The question here is which of 12 films that contain germanium has an ionisation energy of 5.2 eV, within 0.1 eV. The ionisation energy is calculated with r2SCAN+rVV10 in the unnamed code, one candidate at a time. We begin from the band gap of each candidate, known from earlier calculations and shown in the table below.

```
candidate          crystal structure             film  band gap (eV)
TiGeO4(100)                     Cmmm            6.4 Å          3.249
HfGeO4(101)                   I4_1/a            4.4 Å          4.111
ZnGeO3(001)                     Pnma           10.0 Å          2.019
SiGeN2O(010)                      Cm            7.5 Å          2.142
Si5Ge(11-20)                    P3m1  3.9 Å, H-capped          2.366
Si3Ge(11-20)                     R3m  7.8 Å, H-capped          1.391
Si2Ge(11-20)                    P3m1  5.8 Å, H-capped          1.719
Cu2GeSe2S(100)                Cmc2_1            5.8 Å          0.922
ZrGe2O6(11-20)                 P-31m            9.8 Å          4.204
TiNiGe(110)             half-Heusler           11.9 Å          0.283
SrGeF6(001)                    Fm-3m           12.6 Å          6.828
SiGe2Pb3C6(10-10)               P31m            5.2 Å          0.202
```

For films that contain germanium, a larger band gap mostly goes with a higher ionisation energy, as earlier results show. We use this to choose among the candidates.

A first calculation for TiGeO4(100) yields an ionisation energy of 8.2 eV. The result is too high. Following the rule of thumb, we pick SiGe2Pb3C6(10-10), which has a smaller band gap of 0.202 eV, and obtain 4.7 eV. From a linear estimate based on the last two candidates, a band gap of about 0.637 eV should meet the target. The nearest remaining crystal is Cu2GeSe2S(100), with 0.922 eV, and its result is 5.3 eV. That settles the search: this crystal is the one that was looked for.